# Search among crystals of space group P-6m2 for a crystal with the wanted density

Which of these 14 crystals of space group P-6m2 comes to a density of 5.11 g/cm³ within 0.40 g/cm³? Candidates are taken one at a time, with PBEsol+D3(BJ) calculations in GPAW.

The mean atomic mass of every candidate is already known and is listed below.

```
candidate  mean atomic mass (u)
Al2SeS                    41.25
CsBa2PCl2                 84.91
SiC                       20.05
Ag2AuBi                  155.42
ZnSnN2                    53.03
CsBa2PBr2                 99.73
AlBN2                     16.45
ZnGeN2                    41.51
GaBAsN                    42.37
ZnSiN2                    30.37
GaInS2                    62.17
Ag2AuSn                  132.85
GaBPN                     31.38
Ag2AuSb                  133.62
```

As a guide: in earlier results for crystals of space group P-6m2, a higher mean atomic mass usually came with a higher density.

The calculation for CsBa2PCl2, the first candidate, gives 4.10 g/cm³. Since that is too low, CsBa2PBr2 is run next for its higher mean atomic mass (99.73 u). It gives 4.50 g/cm³. The last two results, joined by a straight line, point to a mean atomic mass of about 122.33 u. Running Ag2AuSn (132.85 u), the nearest remaining, gives 12.25 g/cm³. No match found over three runs. The search rule, taken with the results to date, points to a mean atomic mass between 99.73 u and 132.85 u for the crystal we are after. None of the candidates not yet tried lies in that interval. The closest was CsBa2PBr2, at 4.50 g/cm³.